Adjusting thickness of a film with (100) faces to reach a chosen mean nearest-neighbour distance in SiO2 (P4_2/mnm)

Task: find the thickness of a film with (100) faces at which the mean nearest-neighbour distance of SiO2 (P4_2/mnm) reached 1.7149 Å, within 0.0030 Å. Calculations were run with BKS in LAMMPS. Runs were possible only at 4.2, 6.4, 8.5 and 10.6 Å.

Started at 8.5 Å. Result: 1.7067 Å. Too low. With only one point the direction was not known, so a second run followed at 6.4 Å, giving 1.6928 Å.

The result moved away from the target, so the setting was changed to 10.6 Å, on the other side. Result: 1.7161 Å. The result lay within the tolerance, so the search stopped there.